We want to find, among 11 crystals that contain nickel, one whose elastic constant C44 is 32.30 GPa to within 4.00 GPa. Each candidate is calculated in turn with PET-OMat-S in UPET 0.3.1.

For each candidate, the volume per atom is known from earlier work, and the table below summarises it.

```
candidate,structure,volume per atom (Å³)
MnFe2Ni2,P4/mmm,11.207
FeCo4Ni4,I4/mmm,10.885
CoNiRuSi6,P3m1,13.786
NiRu2Mo,P-6m2,13.654
MnCoNi3Pd3,P-4m2,12.944
In4NiCu,P4/mmm,20.779
NiAs2,Pa-3,16.166
In2Ni3Pd,P-6m2,16.568
Ni3Pt3Si2Ge,I-4m2,14.669
NiPtSiGe,P4mm,14.116
MgTi4NiO8,F-43m,11.157
```

Earlier results for crystals that contain nickel show that those with a larger volume per atom mostly have a lower elastic constant C44, and this guides which candidate to try next.

The search begins with NiAs2, at 37.56 GPa. Because the result is too high, we choose In2Ni3Pd next, whose volume per atom of 16.568 Å³ is larger. Its value is 33.10 GPa. This is the crystal we were looking for, so the search ends here, after two runs.